We want the biaxial strain in its plane that brings the band gap of AgBiPCl (single layer) to 0.681 eV, allowing 0.020 eV either way. Calculations with PBEsol in FLEUR MaX-R8.1 settle this. The geometries come from an earlier relaxation with r2SCAN. The settings we can compute are limited to -1, 0, +1 and +2 %.

The first run, at 0 %, gives 0.439 eV. Too low so far. Since one run gives no direction, we add a run at −1 % and get 0.300 eV.

A straight line through the last two runs reaches the target at about +1.7 %. The nearest available setting is +2 %, which gives 0.669 eV. That is within the tolerance, so the search stops here.